This section determines the strain along [001] under uniaxial stress at which the density of BaLaCd4 (F-43m) reaches 7.553 g/cm³, within 0.005 g/cm³. The answer is obtained from PET-OMAD-S calculations in UPET. The available runs are restricted to the settings -1.5, -0.75, 0, +0.75 and +1.5 %.

At 0 %, the first run yields 7.529 g/cm³.

The last value was too low. Because stretching a crystal usually lowers its density, the search continued at −1.5 %, where the value is 7.574 g/cm³.

A straight line through the last two runs reaches the target at about −0.80 %. The nearest available setting is −0.75 %, which gives 7.551 g/cm³.

This lies within the tolerance, and the search is complete after three runs.

All calculations are collected in the following table, in order of execution.

| strain (%) | density (g/cm³) |
|---|---|
| 0 | 7.529 |
| −1.5 | 7.574 |
| −0.75 | 7.551 |